# Determination of the pressure at which TaAlGe2O6 (Fm-3m) attains a specified density

The density of TaAlGe2O6 (Fm-3m) is to be brought to 6.63 g/cm³, within 0.01 g/cm³, by adjusting the pressure. Each run is a PET-OMat-S calculation in UPET. The available runs are limited to the settings 0, 2.5, 5 and 7.5 GPa.

The initial run is made at 0 GPa and gives 6.46 g/cm³.

It is known that pressure raises the density. With the current value too low, the appropriate next setting is therefore 2.5 GPa, giving 6.54 g/cm³.

A linear estimate from the last two results places the target near 5.3 GPa. The closest setting that can be used is 5 GPa, which yields 6.63 g/cm³.

The result meets the target within the tolerance, and the search stops here, after three runs.